## Finding the pressure that gives KTaS3 (R3m) a chosen lattice parameter c

Our task is to find the pressure that brings the lattice parameter c of KTaS3 (R3m) to 8.243 Å, within 0.010 Å. Each trial is a calculation with PBEsol, run in Quantum ESPRESSO. Runs can only be made at 0, 2, 4, 6 and 8 GPa.

The search begins at 0 GPa, and this run gives 8.413 Å. Here the result is too high. Since pressure usually shortens the lattice parameters, we can tell where to look rather than guess. The next run uses 2 GPa, and it yields 8.318 Å. The last two runs define a straight line. It meets the target at about 3.6 GPa, so we take the nearest setting, 4 GPa. The result is 8.243 Å. This is within the tolerance of the target, so the search ends after three runs.

Here are all the runs from this text, set out in order. The first row is the first run made.

| pressure (GPa) | c (Å) |
|---|---|
| 0 | 8.413 |
| 2 | 8.318 |
| 4 | 8.243 |